At which strain along [111] under uniaxial stress does the volume per atom of Y3Ni6Si2 (Im-3m) reach 15.32 Å³, within 0.01 Å³? We answer this with SevenNet-0 calculations in SevenNet. Only the settings -1.2, 0, +1.2 and +2.4 % are available for runs.

Starting at 0 % gives 15.39 Å³. So far the result is too high. We know that stretching a crystal usually gives it more volume. This points to -1.2 % as the next setting, which gives 15.32 Å³. The value is close enough to the target, so the search ends after two runs.